# Finding the biaxial strain in the (001) plane that gives ZrTi7N8 (C2/m) the wanted strain normal to the plane

At which biaxial strain in the (001) plane does the strain normal to the plane of ZrTi7N8 (C2/m) reach 0.71 %, within 0.07 %? I ran PBEsol calculations in Quantum ESPRESSO to find out. The runs are limited to the following settings: -1, -0.5, +0.5 and +1 %.

The first calculation, at +0.5 %, gives -0.35 %.

The value so far is too low. Since a crystal that is stretched in a plane usually gets thinner across it, the next run goes to -1 %, which gives 0.73 %.

Close enough to the target of 0.71 %. Done after two runs.

For exactly 0.71 %, interpolation between the runs gives roughly -0.972 %.